Goal: among 11 crystals that contain magnesium, a crystal with an effective electron mass of 0.425 mₑ (within 0.006 mₑ). Each candidate was run singly with mBJ in VASP. The crystal structures had been relaxed with PBEsol before these calculations. The band gap of each candidate was already known from earlier calculations:

```
candidate,structure,band gap (eV)
Mg4Zn4Se3S5,R3m,3.35
Mg2Zn3SeS4,R3m,3.30
Mg4Te2SeS,P3m1,2.90
Mg3ZnGe2O8,R-3m,4.22
Mg3ZnS2O2,Cmmm,3.68
Mg2Zn3CdS6,P3m1,3.34
MgZn2S3,P3m1,3.90
Mg8GeSn3,Pm-3m,0.32
Mg3AlGaO6,R3m,5.15
MgAlInO4,R3m,4.61
MgZnCd2O4,P-4m2,2.10
```

Previous results for crystals that contain magnesium had shown that the effective electron mass was mostly larger where the band gap was larger. This was used to pick candidates. Started with Mg3AlGaO6, which gave 0.455 mₑ. The last result was above the target. Next was MgAlInO4, chosen for its smaller band gap of 4.61 eV, and it gave 0.421 mₑ. The value fell within the tolerance, so the search ended with this crystal.